For LuH2 (fluorite), the thickness of a film with (110) faces was sought at which the work function equalled 1.99 eV to within 0.01 eV. The work function was calculated with PBE using VASP. The calculations were restricted to 3.5, 7.1, 10.6 and 14.2 Å, and no other settings were available.

The initial setting was 10.6 Å, for which 1.97 eV was obtained. This was lower than the target. A single result did not show in which direction to move, so the calculation was repeated at 14.2 Å, which gave 1.95 eV.

Reversing the direction, the next run was made at 3.5 Å, where the value was 2.40 eV. Since the target fell between the values at 3.5 Å and 10.6 Å, an intermediate setting, 7.1 Å, was chosen next. The result was 1.99 eV. This value satisfied the tolerance set for the target, and the search finished after four runs in total.

The runs described above are listed below in the order in which they were made.

| thickness (Å) | work function (eV) |
|---|---|
| 10.6 | 1.97 |
| 14.2 | 1.95 |
| 3.5 | 2.40 |
| 7.1 | 1.99 |